# Locating a wanted maximum zone-centre phonon frequency without LO shift among crystals that contain titanium

Here the question is which of 10 crystals that contain titanium reaches a maximum zone-centre phonon frequency without LO shift of 358 cm⁻¹, within 7 cm⁻¹. We answer it by calculating one candidate after another with PBE+D3(BJ) in the unnamed code.

The following table reports the mean nearest-neighbour distance of each candidate as known from earlier calculations.

```
candidate    structure  mean nearest-neighbour distance (Å)
Zr3TiSe4S4        P3m1                               2.5641
Ti2Cd2P3Cl3       C2/m                               2.4858
TiSeS             P3m1                               2.4494
LiTi3S6          P-3m1                               2.4224
Ti2Se3S           P3m1                               2.4955
TiNbS4           P-6m2                               2.4472
TiWO4            P-6m2                               2.0207
HfTiTe4          P-3m1                               2.8114
TiSnTe4           P2/m                               2.7932
TiMoS4           P-6m2                               2.4091
```

The search draws on a trend among crystals that contain titanium: in earlier results, those with a larger mean nearest-neighbour distance mostly show a lower maximum zone-centre phonon frequency without LO shift.

1. The search starts with LiTi3S6, whose maximum zone-centre phonon frequency without LO shift comes out at 433 cm⁻¹.
2. Since the value is too high, the search moves to Zr3TiSe4S4, whose mean nearest-neighbour distance is larger at 2.5641 Å. Its result is 333 cm⁻¹.
3. The last two results, joined by a straight line, reach the target at a mean nearest-neighbour distance of about 2.5287 Å. Next comes Ti2Se3S, the closest left at 2.4955 Å, which gives 361 cm⁻¹.

This crystal fits the target of 358 cm⁻¹, and the search concludes after three runs in total.